Using PBEsol in GPAW 26.7.0, we searched for the strain along [010] under uniaxial stress giving a mean nearest-neighbour distance of 3.025 Å for CdPb3Te3Se (Pmmm), to within 0.001 Å. Runs were possible only at -3.6, -2.4, -1.2 and 0 %.

We started at 0 %, which gave 3.051 Å. The value was too high. Since stretching a crystal usually moves its atoms apart, the next run used -2.4 %, which gave 3.034 Å. A linear estimate from the last two runs put the target near -3.7 %, so we ran at -3.6 %, the closest setting available. It gave 3.025 Å. This was within the tolerance, and the search ended after three runs.